## Identifying, among crystals that contain chlorine, a crystal with the required maximum zone-centre phonon frequency without LO shift

Among 10 crystals that contain chlorine, we seek one whose maximum zone-centre phonon frequency without LO shift is 156.9 cm⁻¹ within 6.0 cm⁻¹, calculating candidates one by one with PET-OMAD-S in UPET 0.3.1. The mean atomic mass is already known for every candidate and is listed in the following table.

```
candidate     structure  mean atomic mass (u)
Rb2PbCl6          Fm-3m                  65.6
CsSn2PCl6        P4/mmm                  61.4
Cs2Ba2BrCl5        Cmmm                  79.8
BaCl2          fluorite                  69.4
CsPbI2Cl           Pmmm                 125.9
LiCl          rock salt                  21.2
Ca6As2Br3Cl3       P4mm                  52.6
Li2TlBiCl6        Fm-3m                  64.0
TlCl          rock salt                 119.9
LuH2Cl           P6/mmm                  53.1
```

Earlier results for crystals that contain chlorine show that those with a higher mean atomic mass mostly have a lower maximum zone-centre phonon frequency without LO shift, and this guides the choice of candidate.

The calculation for LuH2Cl, the first candidate, yields 1317.5 cm⁻¹.

This is too high, so a crystal with a higher mean atomic mass is taken next: CsPbI2Cl, whose mean atomic mass is 125.9 u. It gives 119.3 cm⁻¹.

The two most recent results, taken as lying on a straight line, indicate a mean atomic mass of approximately 123.6 u. TlCl, with 119.9 u, is closest to this and yields 79.1 cm⁻¹.

Contrary to the rule of thumb, TlCl has moved away from the target, and so the mean atomic mass cannot be the only factor. We carry on with the remaining candidates. To raise the result, a candidate with a lower mean atomic mass is needed, and BaCl2 (69.4 u) is calculated next, giving 158.4 cm⁻¹.

At 158.4 cm⁻¹, the result for BaCl2 meets the target, and the search is complete after four runs.